### Finding the biaxial strain in the (001) plane that gives Cs2AgBiBr6 (Fm-3m) a chosen mean nearest-neighbour distance

The task is to find the biaxial strain in the (001) plane at which the mean nearest-neighbour distance of Cs2AgBiBr6 (Fm-3m) reaches 2.97 Å, within 0.01 Å. We answer this with PBEsol calculations in CP2K. Runs are limited to -2.4, -1.6, -0.8 and 0 %, and no other setting can be chosen.

Our first setting is 0 %. The result is 3.02 Å. The current value is too high. Since stretching a crystal usually moves its atoms apart, the next setting has to lie on the side that corrects this, which is -0.8 %. It gives 3.01 Å.

We moved in the right direction but are not there yet. Going further, to -1.6 %, gives 2.99 Å. From a straight line through the last two points, the target should lie near -2.40 %. The nearest setting we can use is -2.4 %, and it gives 2.97 Å. Since this is close enough to 2.97 Å, within the tolerance, no further runs are needed. The search took four runs in total.

The runs from this workflow are gathered in the table below, in the order of execution.

```
strain (%)  mean nearest-neighbour distance (Å)
0                                          3.02
-0.8                                       3.01
-1.6                                       2.99
-2.4                                       2.97
```